Task: find which of 8 crystals of space group P-4m2 that contain antimony has a minimum optical phonon frequency of 79 cm⁻¹, within 1 cm⁻¹. Minimum optical phonon frequency is calculated one candidate at a time with SevenNet-0+D3(BJ) in SevenNet.

For each candidate, the volume per atom is available from earlier calculations. The values are as follows.

\begin{tabular}{lr}
\hline
candidate & volume per atom (Å³) \\
\hline
Ga4BiSb3 & 29.5 \\
Ga4Sb3P & 26.1 \\
GaBSb2 & 22.3 \\
Al4Sb3P & 26.4 \\
GaInSb2 & 31.8 \\
In4Sb3P & 32.5 \\
Al4BiSb3 & 29.9 \\
GaAlSb2 & 29.0 \\
\hline
\end{tabular}

Earlier results for crystals of space group P-4m2 that contain antimony show that those with a larger volume per atom mostly have a lower minimum optical phonon frequency. This guides the choice of the next candidate. First run: Al4Sb3P, giving 50 cm⁻¹. The result is below target. Next is GaBSb2, with a smaller volume per atom of 22.3 Å³, giving 79 cm⁻¹. The target is met within the tolerance, and this crystal ends the search.